We look for the pressure at which BaSrHf2O6 (P4/mmm) has a mean nearest-neighbour distance of 2.205 Å. A deviation of up to 0.002 Å is accepted. The calculations use r2SCAN in VASP 6.6.1. The only settings that can be computed are 0, 3, 6 and 9 GPa.

At 0 GPa, the first run gives 2.229 Å. The current value is too high. From physics, pressure usually brings the atoms closer together. The search therefore moves to 6 GPa. This run gives 2.206 Å. The result lies within the tolerance. The search took two runs in total.